Finding among crystals of four elements a crystal with a given minimum direct gap

The target is a minimum direct gap of 1.35 eV, within 0.10 eV, and the candidates are 10 crystals of four elements. Calculations with r2SCAN0 in the unnamed code are run for one candidate after another. The calculations start from structures that were relaxed earlier with r2SCAN.

The search is guided by the mean atomic mass, which is known for each candidate and listed here.

```
candidate           mean atomic mass (u)
Ga5AsP3N (Imm2)                     53.0
RbZn2AsSe (I-4m2)                   74.0
CdAg2SnTe4 (I-42m)                 119.7
CdAg2SiTe4 (I-42m)                 108.3
AlInCdO4 (R3m)                      45.5
Sc4AlGaN6 (C2/m)                    30.0
RbCa2AsSe (I-4m2)                   63.9
Al2In2BiAs3 (Amm2)                  89.7
GaInCdO4 (R3m)                      51.6
In5SbAsP3 (R3m)                     86.4
```

For crystals of four elements, earlier results indicate that the minimum direct gap is mostly smaller where the mean atomic mass is higher. The search uses this to decide which candidate to try.

The search begins with CdAg2SiTe4, which gives 1.92 eV. The last result exceeds the target, so CdAg2SnTe4 is calculated next, with a higher mean atomic mass of 119.7 u. It gives 1.37 eV. CdAg2SnTe4 meets the target with 1.37 eV, after two runs.